Calculations with PET-OMAD-S+D3(BJ) in UPET 0.3.1 are used to find the share of Se replaced by S at which the transverse speed of sound of CdSe (zinc blende) comes to 1.604 km/s, allowing a deviation of 0.010 km/s. The available settings are restricted to 0, 25, 50, 75 and 100 %, and no intermediate values can be computed.

The search begins at 0 %, where the value obtained is 1.528 km/s. The first run used a setting at one end of the available range, and its result was too low. Only settings on one side therefore remain, and the next run uses 25 %, which gives 1.544 km/s. Although the change moved toward the target, it fell short, so the search proceeds further, to 50 %. The result there is 1.601 km/s. The deviation from the target is within the tolerance, and the search ends here.